**The biaxial strain in the (0001) plane at which MnTe (NiAs type) reaches the density I was after**

At which biaxial strain in the (0001) plane does the density of MnTe (NiAs type) come to 6.774 g/cm³, within 0.010 g/cm³? I tried to answer this with AM05 calculations in SIESTA 5.4.2. Only the following settings could be computed: -1, 0, +1 and +2 %.

I started at 0 % and got 6.931 g/cm³. So far the value was too high. It is well established that stretching a crystal usually lowers its density, so the next setting to try was +1 %, and it gave 6.838 g/cm³. By a straight line through the last two points, the target should lie around +1.7 %. At +2 %, the nearest setting, the result is 6.771 g/cm³. This is within the tolerance, so the search is over.